The task is to find the biaxial strain in the (0001) plane at which the volume per atom of In7As2P5 (R3m) reaches 27.443 Å³, within 0.030 Å³. We answer this with SevenNet-0 calculations in SevenNet. The settings we are able to run are 0, +0.5, +1 and +1.5 %, and no others.

Starting at +1.5 %, we obtain 27.765 Å³. We know that stretching a crystal usually gives it more volume. With the current value too high, that points towards +0.5 %, and the run there gives 27.427 Å³. This is within the tolerance of the target, so the search stops here. For the record, interpolation between runs gives about +0.547 % for exactly 27.443 Å³.